Finding the biaxial strain in the (100) plane that gives ZrO2 (P4_2/mnm) a chosen electronic permittivity

Task: find the biaxial strain in the (100) plane at which ZrO2 (P4_2/mnm) has an electronic permittivity of 5.120, give or take 0.005. Each run uses PBE in VASP 6.6.1. Bear in mind that the runs are limited to -2.4, -1.2, 0, +1.2 and +2.4 %.

The first run is at 0 %. It gives 5.092. That is too low. One run cannot show which way to go, so we try a second setting, at +2.4 %. It gives 5.161. A linear estimate from the last two points puts the target near +1.0 %. We run at +1.2 %, the closest setting on offer, and get 5.123. That is close enough to 5.120. The search stops after three runs.